Screening crystals of space group I4/mmm for a target longitudinal speed of sound

Task: among 11 crystals of space group I4/mmm, find one with a longitudinal speed of sound of 7.530 km/s ± 0.100 km/s. Each candidate is calculated separately with PBEsol in the unnamed plane-wave code. For every candidate, the volume per atom is already available from previous calculations and is listed below.

| candidate | volume per atom (Å³) |
|---|---|
| Sc2GaC2 | 13.4 |
| Ti4CN3 | 9.4 |
| ZrRu2Si2 | 15.3 |
| LiPt8 | 14.6 |
| TiMo2 | 15.3 |
| TiCo2Si2 | 12.5 |
| TaNb6 | 17.5 |
| InNiSn | 19.1 |
| AgAuSn | 19.7 |
| Ba2CuTeO6 | 13.3 |
| Nb4Sn3 | 19.2 |

Among crystals of space group I4/mmm, a larger volume per atom has mostly gone with a lower longitudinal speed of sound in earlier results, and the search uses this. The calculation for AgAuSn, the first candidate, yields 3.336 km/s. Since that is too low, TiCo2Si2, with a smaller volume per atom of 12.5 Å³, is next. Result: 7.431 km/s. This is the crystal that was looked for. Total: two runs.